**ZrHf2TiO8 (C222): the biaxial strain in the (001) plane that gives the wanted band gap**

The biaxial strain in the (001) plane at which the band gap of ZrHf2TiO8 (C222) reaches 2.932 eV, within 0.006 eV, is sought by calculations with PBE in CP2K. Calculations are available for 0, +1.2, +2.4 and +3.6 % only.

At +3.6 %, the first run yields 2.852 eV. A value that is too low was obtained in the first run, which used the extreme setting. Only one side is therefore left, and +1.2 % is run next, giving 2.949 eV. Since the target is bracketed by the runs at +1.2 % and +3.6 %, the next run is made at +2.4 %, between the two. It yields 2.920 eV. Neither +1.2 % nor +2.4 %, adjacent among the available settings, gives a result within the tolerance, although the target of 2.932 eV lies between them. The closest result, 2.920 eV, is obtained for +2.4 %. The target would be reached at about +1.9 % on a linear estimate.